We look for the share of Te replaced by S that brings the volume per atom of HgTe (zinc blende) to 30.049 Å³, to within 0.500 Å³, with PBEsol calculations run in Quantum ESPRESSO 7.5. Only 0, 25, 50, 75 and 100 % are available as settings for the runs.

Starting point: 100 %, giving 25.455 Å³. With the starting setting at one end of the range giving too low a value, all remaining candidates lie on one side. Running 75 % gives 27.647 Å³. A straight line through the last two runs reaches the target near 48 %. The nearest available setting is 50 %, which gives 29.920 Å³. That meets the target 30.049 Å³ within the tolerance. Search complete after three runs.